This page tracks a search among 12 crystals that contain aluminium. The goal is a Young's modulus of 267.6 GPa, give or take 8.0 GPa. Candidates are calculated one by one with PET-OMat-S in UPET.

The table below shows the formation energy for each candidate. These values come from earlier calculations.

| candidate | structure | formation energy (eV/atom) |
|---|---|---|
| Al4Sb3As | P-43m | -0.21 |
| AlPd | CsCl type | -0.87 |
| Al2InAs2N | Imm2 | -0.30 |
| AlIn2BAs4 | P3m1 | 0.01 |
| Al8Sn3C3 | C2/m | 0.22 |
| AlMo3C2 | P6_3/mmc | -0.11 |
| Al3CoCuRu | Amm2 | -0.52 |
| Al2Ga4As3P3 | Cm | -0.42 |
| Zr4AlN3 | P6_3/mmc | -1.48 |
| AlGa2InSb4 | Cm | -0.12 |
| Al2NiCu2Ag3 | Amm2 | -0.08 |
| AlGaSe3 | C2/m | -0.64 |

For crystals that contain aluminium, earlier results link formation energy and Young's modulus. As the formation energy rises, the Young's modulus usually falls. The choice follows that link.

The search begins with Al8Sn3C3, which gives 62.1 GPa.

Too low. We move to a lower formation energy and try AlPd (-0.87 eV/atom). The result is 136.4 GPa.

The value falls short. Zr4AlN3 has a lower formation energy, namely -1.48 eV/atom. We calculate it and get 267.9 GPa.

This crystal matches the target within the tolerance. The search is done.